Identifying one of the crystals that contain boron with a specified shear modulus

Among 9 crystals that contain boron, a crystal with a shear modulus of 226.81 GPa is sought, within a tolerance of 6.00 GPa. Each candidate is calculated in turn, with PBEsol in VASP 6.6.1. For each candidate, the formation energy is available from earlier work and is summarised here.

| candidate | structure | formation energy (eV/atom) |
|---|---|---|
| ScB2C2 | P4/mbm | -0.4236 |
| Al5BSb6 | P3m1 | 0.0820 |
| NbV2B6 | R-3m | -0.7606 |
| ZrV2B6 | R-3m | -0.7928 |
| BP | zinc blende | -0.4365 |
| YHf2B6 | R-3m | -0.9199 |
| WB | I4_1/amd | -0.4247 |
| Al5B3N8 | Pm | -1.1743 |
| AlB2SbP2 | I-4m2 | -0.0093 |

For crystals that contain boron, previous results indicate that the shear modulus is mostly lower when the formation energy is higher. This is used to order the candidates.

The search began with Al5BSb6. Its shear modulus came out as 29.44 GPa. The result falls short of the target. The next candidate is therefore YHf2B6, whose formation energy is lower at -0.9199 eV/atom. Its result was 226.01 GPa. The result matches the target of 226.81 GPa, so this is the crystal that was looked for. The search took two runs.